## Reaching a chosen lattice parameter a in Sn2TeSe (R-3m) by adjusting pressure

For Sn2TeSe (R-3m), we search for the pressure that yields a lattice parameter a of 4.24 Å, allowing a deviation of 0.01 Å. Each trial is a calculation with r2SCAN in VASP 6.6.1. Runs can be made at 0, 1.5, 3 and 6 GPa, but not at values in between or beyond these.

The first run, at 0 GPa, gives 4.38 Å. The result up to this point is too high. It is known that pressure usually shortens the lattice parameters, so the setting has to be shifted accordingly, and with 1.5 GPa the calculation gives 4.34 Å.

A linear estimate from the last two runs places the target at roughly 5.2 GPa, so the next run is at the nearest available setting, 6 GPa. It gives 4.24 Å. With this result inside the tolerance, the search stops, having taken three runs in total.